# Which biaxial strain in the (010) plane gives Pt3TeSe5 (Cm) the wanted strain normal to the plane

At which biaxial strain in the (010) plane does the strain normal to the plane of Pt3TeSe5 (Cm) come to −0.4 %, within 0.1 %? This was answered with PBE+D3(BJ) calculations in VASP 6.6.1. Runs were possible only at -1.6, -0.8, +0.8 and +1.6 %.

Run 1 was made at −1.6 % and gave 0.9 %. It is known that a crystal that is stretched in a plane usually gets thinner across it. Because the current value was too high, −0.8 % was chosen next. It gave 0.5 %. A linear estimate from the last two runs put the target near +1.00 %. The run at +0.8 %, the closest setting available, gave −0.4 %. That met the target of −0.4 % within the tolerance, which closed the search.